I searched for the strain along [100] under uniaxial stress that gave In3SbAs2 (Imm2) a density of 5.409 g/cm³ within 0.004 g/cm³, calculating each setting with PBE in VASP. I was limited to runs at -3, -2, -1 and 0 %, so no intermediate settings were tried.

At 0 %, the first result was 5.359 g/cm³. With the result too low, I used the fact that stretching a crystal usually lowers its density to pick the side of the next step. -1 % gave 5.385 g/cm³. A linear estimate from the previous two points gave about -1.9 %. I ran the nearest available setting, -2 %, which gave 5.412 g/cm³. Since that was close enough to 5.409 g/cm³, no further runs were needed.